I now ask what biaxial strain in the (0001) plane brings the maximum zone-centre phonon frequency without LO shift of GeTe (R3m) to 108.6 cm⁻¹, allowing a tolerance of 1.0 cm⁻¹. To find out, I carried out a series of PBEsol calculations in GPAW. Calculations are available only at the following settings: -1.5, 0, +1.5 and +3 %.

I started the search at 0 %, where the value comes out as 117.6 cm⁻¹. The value is above the target, and a single run does not show which way to go. A second calculation at +1.5 % gives 109.3 cm⁻¹. The result falls within the tolerance, and two runs were enough to reach it.